Goal: one of 13 crystals that contain lanthanum with a shear modulus of 48.46 GPa, within 3.00 GPa. Candidates are calculated singly with PBE in VASP.

For each candidate, the volume per atom from earlier calculations is:

| candidate | structure | volume per atom (Å³) |
|---|---|---|
| LaOF | R-3m | 16.154 |
| LaAu3 | P4/mmm | 22.940 |
| BaLaGaO4 | I4mm | 14.640 |
| LaTi2TaO8 | I-4m2 | 13.399 |
| LaGa2BiO6 | R3 | 12.351 |
| LaSc2AlN4 | P2/m | 12.912 |
| La3AlC | Pm-3m | 28.162 |
| LaLuAl2O6 | R3 | 10.780 |
| LaTe | rock salt | 34.074 |
| KLaZr2O6 | Fm-3m | 14.435 |
| NaCaLaCl6 | P312 | 29.505 |
| KLaSn2O6 | P4/mmm | 13.881 |
| LaNbSi2O8 | I-4m2 | 12.124 |

In earlier results for crystals that contain lanthanum, the shear modulus mostly went down when the volume per atom went up. This guides the search.

My first run is for KLaSn2O6, and the result is 82.31 GPa.

That is too high, so I take a crystal with a larger volume per atom next: LaAu3, whose volume per atom is 22.940 Å³. It gives 12.41 GPa.

A linear estimate from the last two results gives a volume per atom of roughly 18.268 Å³. The closest remaining candidate is LaOF (16.154 Å³), which yields 49.36 GPa.

The result lies within the tolerance, so this crystal is the one sought.